Among 13 crystals of space group Cm, a crystal with a longitudinal speed of sound of 3.25 km/s within 0.20 km/s is sought. The longitudinal speed of sound is calculated for one candidate at a time, with MACE-MPA-0 in MACE 0.3.16. Listed below is the mean nearest-neighbour distance of every candidate, as known from earlier calculations.

| candidate | mean nearest-neighbour distance (Å) |
|---|---|
| YAlGaN3 | 1.98 |
| BaSr3Cu4O8 | 2.07 |
| Ta3V3B8 | 2.01 |
| In4Sb2AsP | 2.68 |
| Al2Ga2InAs4P | 2.46 |
| Si2Ge3Sn | 2.44 |
| Ir8Si7Ge | 2.42 |
| YSc3In2N6 | 2.25 |
| Mg5ZnAl3GaO12 | 1.95 |
| Ga2In4Sb2AsP3 | 2.55 |
| HfIn2GeO7 | 1.91 |
| Zn2Cd2HgTe5 | 2.76 |
| Ta5NbC3 | 2.19 |

For crystals of space group Cm, earlier results indicate that the longitudinal speed of sound is mostly lower where the mean nearest-neighbour distance is larger. Candidates are chosen accordingly.

The longitudinal speed of sound of Ta3V3B8, taken first, comes out as 8.08 km/s. As the last value lies above the target, In4Sb2AsP, with a larger mean nearest-neighbour distance of 2.68 Å, follows. It yields 3.67 km/s. By linear estimate, the target corresponds to a mean nearest-neighbour distance of about 2.74 Å. The next candidate is therefore Zn2Cd2HgTe5, whose mean nearest-neighbour distance is 2.76 Å. It gives 3.15 km/s. This result is close enough to 3.25 km/s, and the crystal is taken as the one sought. In total, three runs were made.